Crystals that contain hafnium screened by Young's modulus

The search covers 11 crystals that contain hafnium. Goal: a Young's modulus of 101.53 GPa, within 6.00 GPa. Each candidate is run separately with SevenNet-0 in SevenNet. Candidates and their formation energy, from earlier calculations:

```
candidate   structure  formation energy (eV/atom)
Na2Hf3Cl8        R-3m                     −1.5056
Zr4Hf2P5C        P3m1                     −1.2828
HfTaO4         P4/mmm                     −2.9274
HfNbO4           Cmmm                     −2.9630
HfTi6N7          C2/m                     −1.7940
Hf2MoN3         P-3m1                     −1.2400
MgHfZnSnO6         R3                     −2.3903
YHfNi4          F-43m                     −0.4151
Hf2CN4          P-3m1                     −1.2007
HfNbCo2Si2     Pmc2_1                     −0.8058
Sr2HfTiO6        P4/m                     −3.2860
```

Earlier results for crystals that contain hafnium show that a higher formation energy mostly goes with a lower Young's modulus. This guides the choice.

The first candidate is HfTi6N7. Its Young's modulus comes out as 337.54 GPa. Above target, so YHfNi4 is chosen for its higher formation energy of −0.4151 eV/atom. It yields 103.23 GPa. With this result, the crystal sought is identified.